**Finding the strain along [010] under uniaxial stress at which SiO2 (Cc) has a given band gap**

The task is to find the strain along [010] under uniaxial stress at which SiO2 (Cc) has a band gap of 6.488 eV. A deviation of 0.005 eV is allowed. Each run is a calculation with r2SCAN, done in GPAW 26.7.0. Calculations are available only at -3.6, -2.4, -1.2 and 0 %.

At 0 %, the first calculation gives 6.391 eV. The first run used a setting at one end of the range, and its value is too low. Only settings on one side remain. The next run uses -1.2 %. It gives 6.424 eV.

Fit a straight line to the last two points. The target falls at about -3.5 %. So the next run is at -3.6 %. It gives 6.485 eV. This value is close enough to the target of 6.488 eV. The search stops here.